How the electron affinity of HfMoO5 (Pmn2_1) depends on thickness of a film with (100) faces

The target is an electron affinity of 5.47 eV for HfMoO5 (Pmn2_1), within 0.06 eV. I varied the thickness of a film with (100) faces and calculated each setting with PBEsol in VASP 6.6.1. The settings available to me are 3.8, 5.7, 7.7 and 9.6 Å, and nothing in between.

Starting at 3.8 Å, I got 4.34 eV. My first run sat at the very end of the available settings. Its value came out too low. So the search can only move in one direction. I ran 7.7 Å next. The result is 4.99 eV. The direction was right, the distance too short. The next run, at 9.6 Å, gives 5.49 eV. That is close enough to the target of 5.47 eV, and I stopped there.